Density of states near the Fermi level of AuO2 (I4_1/amd) as a function of thickness of a film with (001) faces

Calculations with PBEsol in Quantum ESPRESSO 7.5 determine the thickness of a film with (001) faces at which the density of states near the Fermi level of AuO2 (I4_1/amd) comes to 1.777 states/eV per atom, within 0.040 states/eV per atom. The available settings are limited to 4.7, 7.1, 9.5 and 11.8 Å.

Starting at 9.5 Å gives a value of 0.974 states/eV per atom.

Too low, but the direction is not yet known, so the next run is at 4.7 Å. It gives 1.752 states/eV per atom.

The target of 1.777 states/eV per atom is met within the tolerance, and the search is complete.